Finding the share of In replaced by Al that gives GaIn2As3 (Imm2) a desired lattice parameter b

Suppose we need the lattice parameter b of GaIn2As3 (Imm2) to be 12.04 Å, within 0.03 Å. Calculations with PBEsol in the unnamed code tell us which share of In replaced by Al achieves this. Calculations are available only at the following settings: 0, 25, 50, 75 and 100 %.

The search opens with a run at 50 %, which gives 12.31 Å. Since the result is too high and one point says nothing about the trend, we add a run at 0 %. It gives 12.61 Å. From a linear estimate based on the last two runs, the target should be reached near 95 %. The closest setting we can use is 100 %, and it yields 12.03 Å. This is close enough to 12.04 Å to end the search, which took three runs in total.